Target: a work function of 4.558 eV, within 0.070 eV, among 15 films with (010) faces. Calculations run one candidate at a time, with PBEsol in VASP.

Each candidate and its mean nearest-neighbour distance, computed earlier:

<table>
<tr><th>candidate</th><th>crystal structure</th><th>film</th><th>mean nearest-neighbour distance (Å)</th></tr>
<tr><td>NaLaZn2Ag2(010)</td><td>Cm</td><td>9.3 Å</td><td>2.74</td></tr>
<tr><td>Pt2Si(010)</td><td>Pnma</td><td>7.3 Å</td><td>2.41</td></tr>
<tr><td>TiAl4Ni(010)</td><td>Amm2</td><td>7.8 Å</td><td>2.54</td></tr>
<tr><td>Ti5VC6(010)</td><td>C2/m</td><td>13.6 Å</td><td>2.07</td></tr>
<tr><td>In3AuSn(010)</td><td>Cm</td><td>7.0 Å</td><td>2.92</td></tr>
<tr><td>HfPdSi(010)</td><td>Pnma</td><td>5.8 Å</td><td>2.52</td></tr>
<tr><td>LiTaO3(010)</td><td>Cmcm</td><td>11.3 Å</td><td>1.88</td></tr>
<tr><td>CoNiB2(010)</td><td>Amm2</td><td>4.3 Å</td><td>1.92</td></tr>
<tr><td>CaSn(010)</td><td>Cmcm</td><td>11.5 Å</td><td>3.08</td></tr>
<tr><td>CoB(010)</td><td>Cmcm</td><td>3.6 Å</td><td>1.95</td></tr>
<tr><td>Ga3SbAs2(010)</td><td>Imm2</td><td>6.2 Å</td><td>2.49</td></tr>
<tr><td>CoNiSiGe(010)</td><td>P2_1/m</td><td>9.8 Å</td><td>2.25</td></tr>
<tr><td>ZrSi(010)</td><td>Pnma</td><td>7.5 Å</td><td>2.54</td></tr>
<tr><td>Al3CoNiPt(010)</td><td>Amm2</td><td>8.2 Å</td><td>2.46</td></tr>
<tr><td>TiMoP2(010)</td><td>Imm2</td><td>6.6 Å</td><td>2.43</td></tr>
</table>

The choice follows earlier results for films with (010) faces: those with a larger mean nearest-neighbour distance mostly have a smaller work function.

Starting with HfPdSi(010): 4.427 eV. To raise the result, the next crystal has a smaller mean nearest-neighbour distance: Al3CoNiPt(010), at 2.46 Å. Its calculation gives 4.938 eV. The value lies above the target. A larger mean nearest-neighbour distance is called for, and Ga3SbAs2(010), at 2.49 Å, gives 4.708 eV. Ending the search here. From the results so far and the guiding rule, the wanted crystal should have its mean nearest-neighbour distance between 2.49 Å and 2.52 Å. No candidate left untried falls between these values. Closest so far: HfPdSi(010) at 4.427 eV.